Finding the strain along [010] under uniaxial stress at which Co2CuRu (Imm2) has a desired maximum atomic spin moment

Using VASP 6.6.1 with PBEsol, we searched for the strain along [010] under uniaxial stress that brought the maximum atomic spin moment of Co2CuRu (Imm2) to 1.142 μB, within a tolerance of 0.009 μB. Only the settings -4.5, -3, -1.5 and 0 % were available for the calculations.

The starting point was 0 %, with a result of 1.328 μB. An extreme setting was used first, and its result was too high. This left settings on one side only. Of these, -1.5 % was calculated next, with a result of 1.258 μB. A linear estimate from the last two runs placed the target near -4.0 %. The run at -4.5 %, the closest available setting, yielded 1.141 μB. This value fell within the tolerance, so the search was concluded after three runs.